**Data on crystals of space group P4/nmm that contain oxygen: selection by volume per atom**

Among 13 crystals of space group P4/nmm that contain oxygen, a crystal with a volume per atom of 13.2 Å³, within 0.5 Å³, is sought. Calculations with PBE in VASP 6.6.1 are carried out for one candidate after another.

The following table gives the known mean atomic mass of each candidate.

```
candidate  mean atomic mass (u)
Mg3Zn2O3                  31.46
La2Ta2O                  131.14
SrZrO2                    52.71
Ge3Te2O                   81.51
GdRuAsO                   87.31
WO3                       57.96
Bi2Te2O                  137.83
AlO                       21.49
Li3ZrO                    25.61
Sn2PbO3                   82.10
ScGaO                     43.56
SrAlO                     43.53
MnSiO                     33.01
```

A trend known from earlier results for crystals of space group P4/nmm that contain oxygen was used: a higher mean atomic mass mostly goes with a larger volume per atom.

1. GdRuAsO is calculated first. A volume per atom of 16.9 Å³ is obtained.
2. A crystal with a lower mean atomic mass is required, as the last value is too high. WO3, whose mean atomic mass is 57.96 u, yields 14.3 Å³.
3. The straight line through the two latest results indicates a mean atomic mass of about 45.54 u. Among those left, ScGaO, at 43.56 u, is nearest. It yields 16.2 Å³.
4. For ScGaO, the value moves away from the target, which shows that the mean atomic mass is not the only factor. The search is continued nonetheless. With the result too high, AlO is taken next, as its mean atomic mass of 21.49 u is lower. It gives 13.0 Å³.

The target of 13.2 Å³ is met by AlO, with 13.0 Å³.